Which pressure brings the lattice parameter c of KLaTi2O6 (Amm2) to 5.52 Å, give or take 0.01 Å? Runs with PBE in GPAW 26.7.0 settle it. The available runs cover 0, 2, 4 and 8 GPa and nothing in between.

At 2 GPa, the first calculation yields 5.56 Å.

The value so far is too high. Since pressure usually shortens the lattice parameters, the next setting to try is 4 GPa, which gives 5.52 Å. This lies close enough to the target to end the search.